Calculations with PBE in the unnamed plane-wave code are used to find out at which biaxial strain in the (001) plane the maximum zone-centre phonon frequency without LO shift of LiC (Immm) equals 1889.93 cm⁻¹, within 1.00 cm⁻¹. Only the following settings are available for runs: -2, -1, 0, +1 and +2 %.

We begin at 0 % and obtain 1882.94 cm⁻¹. The first value lies below the target. To learn which way to move, we add a run at +2 %, giving 1868.73 cm⁻¹. Drawing a straight line through the last two results, we expect the target near -1.0 %. We run at -1 %, the closest setting available, and obtain 1890.45 cm⁻¹. That is within the tolerance, and the search is complete.

It helps to see all the runs together. The table gives them in the order in which they were done.

```
strain (%),"max. phonon at Γ, no LO shift (cm⁻¹)"
0,1882.94
2,1868.73
-1,1890.45
```